Among 11 crystals of two elements, we seek a crystal whose band gap equals 4.040 eV to within 0.100 eV. Candidates are calculated one after the other with revTPSS, using VASP. The geometries on which these values rest were obtained by relaxation with HSE06.

The table below gives the known mean atomic mass of every candidate.

```
candidate  structure  mean atomic mass (u)
Ta2O5           Cmmm                    63
ZnTe             R3m                    96
Ta2O5           Pbam                    63
GeN2            Pa-3                    34
SnO2          P6_222                    50
SiO2          P6_222                    20
SnO2            Pa-3                    50
ZnSe             R3m                    72
ZnS              R3m                    49
MgTe       NiAs type                    76
GeTe2       P4_12_12                   109
```

In earlier results for crystals of two elements, the mean atomic mass and the band gap mostly move in opposite directions, a higher mean atomic mass corresponding to a smaller band gap. This trend directs the search.

The first candidate is SiO2, whose band gap comes out as 5.997 eV. This is too high, so a crystal with a higher mean atomic mass is taken next: SnO2 (P6_222), with a mean atomic mass of 50 u. It gives 2.310 eV. A straight line through the two latest results reaches the target at a mean atomic mass near 36 u. With 34 u, GeN2 is the nearest remaining candidate and gives 2.740 eV. The search ends without a match. Judging by the results so far and by the rule that guided the search, the wanted crystal should have a mean atomic mass between 20 u and 34 u, yet none of the untried candidates falls in that interval. The closest result was that of GeN2, at 2.740 eV.